The aim is to find the biaxial strain in the (001) plane that brings the volume per atom of In7As3P4 (Cm) to 27.504 Å³, within 0.050 Å³. Each run is a GFN1-xTB calculation in tblite. For reference, the available settings are -1.2, 0, +1.2 and +2.4 %, and no others.

Starting at +2.4 %, the calculation gives 27.875 Å³.

The value so far is too high. Since stretching a crystal usually gives it more volume, the next run moves to +1.2 %, which gives 27.508 Å³.

The result meets the target within the tolerance, which ends the search after two runs.